## Search for a target minimum direct gap among crystals of two elements

Among 11 crystals of two elements, we searched for one with a minimum direct gap of 0.832 eV to within 0.070 eV. Each candidate was calculated in turn with r2SCAN as implemented in GPAW.

The following table reports, for each candidate, the formation energy obtained in earlier calculations.

| candidate | formation energy (eV/atom) |
|---|---|
| Si11Sn (C2) | 0.04 |
| Na3Sb (P6_3/mmc) | -0.57 |
| WO3 (ReO3 type) | -2.28 |
| Si5Ge (Imm2) | 0.01 |
| CuI (wurtzite) | -0.31 |
| BaO (rock salt) | -2.71 |
| Nb2O5 (I4/mmm) | -2.77 |
| SiGe (C2/m) | 0.02 |
| Cu2O (Fd-3m) | -0.24 |
| Tl3Ru (P4_2/mnm) | 0.13 |
| CaF2 (Pnma) | -4.19 |

For crystals of two elements, earlier results indicate that the minimum direct gap is mostly smaller where the formation energy is higher. The choice of candidates follows this trend. The first calculation, for CaF2, gave 8.670 eV. The last result exceeded the target. We therefore moved to a higher formation energy and calculated Si11Sn (0.04 eV/atom), obtaining 0.835 eV. It is therefore the crystal that was looked for. The search required two runs.